Here the question is which of 9 crystals that contain lead has an effective electron mass of 0.312 mₑ, within 0.010 mₑ. To answer it, I calculate the effective electron mass with LDA in CP2K, one crystal at a time. The following table lists the band gap for every candidate, as known from earlier calculations.

```
candidate          band gap (eV)
Ge3PbO8 (C2/m)              0.76
MgPbS2 (P3m1)               0.87
Zn4Pb4SeS7 (Cm)             1.50
GeSn2Pb3P6 (P31m)           0.51
Pb4TeSeS2 (P3m1)            0.69
HgPbTe2 (P6_3mc)            0.40
Ti2SiPbO8 (P3m1)            2.16
Pb2SeS (P3m1)               0.85
Hg3Pb2S5 (I-4m2)            0.49
```

Earlier results for crystals that contain lead show that those with a larger band gap mostly have a larger effective electron mass. I use this to guide my choice. The first candidate is Hg3Pb2S5. Its effective electron mass comes out as 0.293 mₑ. That is too low, so I turn to a crystal with a larger band gap: GeSn2Pb3P6, whose band gap is 0.51 eV. It gives 0.306 mₑ. This crystal meets the requirement, so no further candidates need to be checked.